Searching crystals of space group Pm-3m that contain nitrogen for a chosen lattice parameter a

Which of 11 crystals of space group Pm-3m that contain nitrogen has a lattice parameter a of 4.2196 Å, within 0.0300 Å? We calculated the lattice parameter a one candidate at a time with r2SCAN in VASP.

The candidates and their known mean atomic mass are as follows.

| candidate | mean atomic mass (u) |
|---|---|
| V4CN3 | 32 |
| Ca3AsN | 42 |
| ScHf3N4 | 80 |
| Fe3NiN | 48 |
| Ga4N | 59 |
| Ca3PN | 33 |
| Ti3VN4 | 31 |
| Gd3InN | 120 |
| TiNb3N4 | 48 |
| Ca3SbN | 51 |
| V4C3N | 32 |

Among crystals of space group Pm-3m that contain nitrogen, a higher mean atomic mass has mostly gone with a larger lattice parameter a in earlier results, and this guides which candidate to try.

The search began with Ga4N, with a result of 4.2947 Å. Since the result is too high, we chose Ca3SbN, whose mean atomic mass is lower at 51 u, and obtained 4.8597 Å. The outcome for Ca3SbN runs against the rule of thumb, showing that the mean atomic mass does not account for everything. The search continued. Since the result is too high, we chose Ti3VN4, whose mean atomic mass is lower at 31 u, and obtained 4.2248 Å. The result falls within the tolerance, so this is the crystal the search was looking for.